This entry records a search over pressure for ScAlMgO4 (R3m). The target is a minimum direct gap of 4.45 eV, within 0.01 eV, and each run is a PBE calculation in CP2K. Before these calculations I relaxed the structures with PBEsol. The available runs cover 0, 2, 4 and 8 GPa and nothing in between.

At 2 GPa the result is 4.50 eV. Since the result is too high and one point gives no direction, I add a run at 8 GPa. It gives 4.70 eV. Drawing a straight line through the last two results puts the target at about 0.5 GPa. At 0 GPa, the nearest setting I can use, the result is 4.43 eV. Neither 0 GPa nor 2 GPa gives a result within the tolerance, although these neighbouring settings bracket the target of 4.45 eV. 0 GPa is the closer of the two, with 4.43 eV. If the value changes linearly between them, the target lies at about 0.6 GPa.